This search finds the biaxial strain in the (010) plane for which the density of DyTaO4 (P2/c) equals 8.849 g/cm³ within 0.020 g/cm³. Calculations: PET-OMat-S, UPET. The search is limited to -1, 0, +1 and +2 %. Runs at other settings are not possible.

The first run, at -1 %, gives 9.058 g/cm³. The current value is too high, and stretching a crystal usually lowers its density. We therefore try 0 % and get 8.970 g/cm³. A linear estimate from the last two runs points to about +1.4 %. We run the nearest setting, +1 %, and get 8.882 g/cm³. Right direction, but too short. We continue to +2 % and get 8.802 g/cm³. We found no setting within the tolerance. The target of 8.849 g/cm³ lies between the values for +1 % and +2 %. Of these, +1 % is closer, at 8.882 g/cm³. Interpolating between the two gives roughly +1.4 %.